We searched 16 crystals of three elements for one with a band gap of 2.53 eV, within 0.20 eV, computing the band gap of each candidate in turn with optB88-vdW in SIESTA. The table gives the known mean atomic mass of every candidate.

<table>
<tr><th>candidate</th><th>mean atomic mass (u)</th></tr>
<tr><td>TiMoSi2 (P2_1/m)</td><td>50</td></tr>
<tr><td>Na6ZnSb2 (C2/m)</td><td>50</td></tr>
<tr><td>Sn4Se3S (Pm-3m)</td><td>93</td></tr>
<tr><td>TaIr2W (P4/mmm)</td><td>187</td></tr>
<tr><td>Al2CuIr (Heusler)</td><td>77</td></tr>
<tr><td>Pt2SnS6 (P-31m)</td><td>78</td></tr>
<tr><td>TaVO5 (I4mm)</td><td>45</td></tr>
<tr><td>LiAlO2 (R3m)</td><td>16</td></tr>
<tr><td>AlBN2 (P-6m2)</td><td>16</td></tr>
<tr><td>La2PN (P4/mmm)</td><td>81</td></tr>
<tr><td>ScInN2 (P4/mmm)</td><td>47</td></tr>
<tr><td>NaSi2N3 (Cmc2_1)</td><td>20</td></tr>
<tr><td>SnPb3I8 (P3m1)</td><td>146</td></tr>
<tr><td>BPO4 (P3_121)</td><td>18</td></tr>
<tr><td>CuScO2 (P6_3/mmc)</td><td>35</td></tr>
<tr><td>Ta3WC4 (Pm-3m)</td><td>97</td></tr>
</table>

Since crystals of three elements with a higher mean atomic mass have mostly shown a smaller band gap in earlier results, the candidates are chosen with this in mind.

The search began with Pt2SnS6, with a result of 0.98 eV. As this falls short of the target, we moved to TaVO5, a crystal with a lower mean atomic mass (45 u), which gives 0.16 eV. With TaVO5 the value moved the wrong way, so the mean atomic mass is not the only factor at work, and we carried on with the remaining candidates. Since the result is too low, we chose LiAlO2, whose mean atomic mass is lower at 16 u, and obtained 5.36 eV. The last two results, taken on a straight line, call for a mean atomic mass near 32 u, and the best match remaining, CuScO2 with 35 u, gives 2.51 eV. The result falls within the tolerance, so this is the crystal the search was looking for.